In this exercise we search among 13 crystals of three elements for one whose minimum direct gap is 1.575 eV within 0.050 eV. Each candidate is calculated in turn with SCAN in VASP. The crystal structures used here had been relaxed beforehand with another method, r2SCAN+rVV10.

Before any calculation, the mean atomic mass of all candidates is known. It is listed below.

```
candidate         mean atomic mass (u)
HfSnS4 (P2/m)                     70.9
W3Te4Se2 (P3m1)                  135.5
Ge2TeSe (Pmn2_1)                  88.0
AlGeTe3 (P-31m)                   96.5
HfPtS4 (P-3m1)                    83.6
WMoSe4 (P-6m2)                    99.3
ZrHfSe4 (P2/m)                    97.6
GeSnO2 (P4/nmm)                   55.8
WMoS4 (P-6m2)                     68.0
Pb2TeSe (Pmn2_1)                 155.2
PdGeTe3 (C2/m)                   112.4
WMo3Te8 (Imm2)                   124.4
TiPtS4 (P-3m1)                    61.9
```

For crystals of three elements, earlier results indicate that mean atomic mass and minimum direct gap mostly run against each other. A higher mean atomic mass tends to mean a smaller value of minimum direct gap, and we let this steer the search.

1. Beginning with WMoSe4, we find 1.341 eV.
2. Since the result is too low, we choose HfPtS4, whose mean atomic mass of 83.6 u is lower. The calculation gives 1.606 eV.

We have therefore found the crystal we were looking for, after two runs in total.